### Finding the strain along [001] under uniaxial stress at which TiVCo2Si2 (Pmc2_1) reaches a wanted density

I want the strain along [001] under uniaxial stress at which TiVCo2Si2 (Pmc2_1) has a density of 6.06 g/cm³, to within 0.01 g/cm³. To find it, I run PET-OMat-S calculations in UPET 0.3.1. For the calculations, I am limited to -2.4, -1.2, 0, +1.2 and +2.4 %.

I start at +2.4 %, which gives 5.98 g/cm³. With the value too low, I use the fact that stretching a crystal usually lowers its density and pick 0 % next. This gives 6.03 g/cm³. A linear estimate from the last two runs puts the target at about −1.4 %. I use the nearest setting, −1.2 %, and obtain 6.06 g/cm³. That is close enough to the target of 6.06 g/cm³, and I stop.